The question is which of 12 crystals that contain yttrium has an elastic constant C44 within 3.0 GPa of 21.2 GPa. Calculations with PET-OMAD-S in UPET 0.3.1 are made for one candidate after another. The table below lists the mean nearest-neighbour distance for each candidate. The values come from earlier calculations.

| candidate | mean nearest-neighbour distance (Å) |
|---|---|
| Y2Sc3N5 (I4/mmm) | 2.2556 |
| YPd2Si2 (I4/mmm) | 2.5253 |
| YZn5 (P6/mmm) | 2.6286 |
| YIn (CsCl type) | 3.2087 |
| YScAl2As4 (R-3m) | 2.6693 |
| YIr (CsCl type) | 2.9301 |
| YRu2Ge2 (I4/mmm) | 2.5722 |
| YTlTe2 (R-3m) | 3.1417 |
| CsYTe2 (R-3m) | 3.2401 |
| YInN2 (P4/nmm) | 2.2743 |
| NaYS2 (R-3m) | 2.7656 |
| Y6InPbC2 (P4/mmm) | 2.6258 |

Earlier results for crystals that contain yttrium show that those with a larger mean nearest-neighbour distance mostly have a lower elastic constant C44. This guides the choice of candidates.

1. The first candidate is YPd2Si2. Its elastic constant C44 comes out as 71.7 GPa.
2. Since the result is too high, YIr is chosen next for its larger mean nearest-neighbour distance of 2.9301 Å. It yields 59.2 GPa.
3. The result is above the target. The next candidate, YIn, has a larger mean nearest-neighbour distance of 3.2087 Å and gives 46.4 GPa.
4. Since the result lies above the target, a crystal with a larger mean nearest-neighbour distance is taken next: CsYTe2, at 3.2401 Å, which gives 20.3 GPa.

With this result, the target of 21.2 GPa is met within the tolerance. The crystal sought has thus been found.